This workflow searches 11 crystals that contain tin for one whose band gap equals 3.1 eV to within 0.1 eV, calculating candidates one after another with HSEsol in VASP. Structural relaxation was carried out earlier with PBE+D3(BJ), and the relaxed structures served as input for these calculations.

The following table lists the known mean atomic mass of each candidate.

```
candidate   structure  mean atomic mass (u)
SnS2            Fd-3m                 60.94
MoSnTe2Se2      P-6m2                104.63
SnTe2          P6_3mc                124.64
Ge2SnSe3S3       P31m                 66.34
Sn2SeS3            Cm                 68.76
SnF4           I4/mmm                 38.94
PtSnS4          P-3m1                 73.67
Sn2SeS3            Pm                 68.76
HfSnSe2S2          Pm                 86.54
TiSnSe2S2          Pm                 64.77
Sn3PbO4          Amm2                 78.42
```

Earlier results for crystals that contain tin indicate that a higher mean atomic mass mostly goes with a smaller band gap, and the workflow uses this to choose among the candidates.

The first calculation, for Ge2SnSe3S3, yields 0.8 eV.

The result falls short of the target, so the search moves to SnF4, whose mean atomic mass of 38.94 u is lower. It gives 5.1 eV.

A straight line through the last two results puts the target at a mean atomic mass of about 51.68 u. Of the remaining candidates, SnS2 comes closest with 60.94 u, and it gives 1.8 eV.

The search ends here without a match. Taken together, the results so far and the rule that guided the search place the wanted crystal at a mean atomic mass between 38.94 u and 60.94 u, yet none of the untried candidates falls in that range. The closest result came from SnS2, at 1.8 eV.